**Finding a crystal with a chosen estimated Vickers hardness among crystals that contain arsenic**

Problem: among 15 crystals that contain arsenic, find one with an estimated Vickers hardness within 0.10 GPa of 4.43 GPa. Method: PET-OMAD-S, in UPET 0.3.1, calculating one candidate after another. We start from known values. The formation energy of each candidate has been calculated before, and the table shows the results.

\begin{tabular}{lrr}
\hline
candidate & structure & formation energy (eV/atom) \\
\hline
Al2GaInSb3As & Pm & -0.14 \\
In2SbAs & R3m & -0.11 \\
Al6SbAs4P & Cm & -0.38 \\
In6Sb3AsP2 & P31m & -0.09 \\
Al2InSbAs2 & I-4m2 & -0.23 \\
In5Sb3As2 & Imm2 & -0.11 \\
AlGa7As5P3 & Cm & -0.35 \\
Al6Ga4In2As3P9 & P1 & -0.41 \\
Ga4In2As3P3 & Cm & -0.28 \\
Al3Ga3Sb2As3P & Cm & -0.29 \\
AlIn2As3 & P3m1 & -0.25 \\
GaIn3Sb2As2 & P-4m2 & -0.14 \\
In3As2P & I-4m2 & -0.20 \\
Ga4SbAs2P & I-42m & -0.27 \\
AlIn2As2N & Cm & -0.24 \\
\hline
\end{tabular}

Among crystals that contain arsenic, a higher formation energy mostly goes with a lower estimated Vickers hardness, according to earlier results. This helps us choose the next candidate.

1. A calculation for Al2GaInSb3As comes first and yields 3.69 GPa.
2. The result is below the target. The next candidate should have a lower formation energy, so we take In3As2P (−0.20 eV/atom) and obtain 4.03 GPa.
3. Drawing a straight line through the last two points, we expect the target near a formation energy of −0.27 eV/atom. The closest remaining candidate is Ga4SbAs2P, at −0.27 eV/atom, which yields 5.84 GPa.
4. From a straight line through the last two results we estimate a formation energy of −0.22 eV/atom. The nearest candidate left is Al2InSbAs2, with −0.23 eV/atom, giving 4.37 GPa.

The result fits the target of 4.43 GPa, so this is the crystal we wanted. In all, the search took four runs.